Minimum direct gap among crystals that contain nitrogen

Among 15 crystals that contain nitrogen, one is sought whose minimum direct gap equals 2.732 eV to within 0.100 eV. Candidates are calculated in turn with LDA, using GPAW. All structures used here were first relaxed with PBEsol. Each candidate is listed below with its mean atomic mass, a quantity already known:

```
candidate     structure  mean atomic mass (u)
Sc2AlN3            Immm                 26.49
Al2GaP2N           Imm2                 33.27
Si3Ge2SnN8           Pm                 32.88
Ga3AlN4           P-43m                 36.52
AlGa2N3              Cm                 34.74
Sc4Al2GaInN8       Cmmm                 33.15
Ga3AlN4              Pm                 36.52
Al3Ga4P3N4           Cm                 36.34
YGa4InN6             Cm                 47.22
Si3N4              P31c                 20.04
KCSN               Pbcm                 24.29
TaNb3N4              C2                 64.46
Hf3Si3N8            P-6                 52.27
Y3Al2InN6          P31m                 43.30
YSc4InN6             Pm                 38.97
```

Earlier results for crystals that contain nitrogen show that those with a higher mean atomic mass mostly have a smaller minimum direct gap. This guides the choice of candidates.

1. The first candidate is Ga3AlN4 (Pm), for which the minimum direct gap comes out as 2.568 eV.
2. Being too low, this result points to a crystal with a lower mean atomic mass. The choice falls on AlGa2N3 (34.74 u), which yields 2.711 eV.

This value agrees with the target of 2.732 eV within the tolerance, so this crystal is the one sought.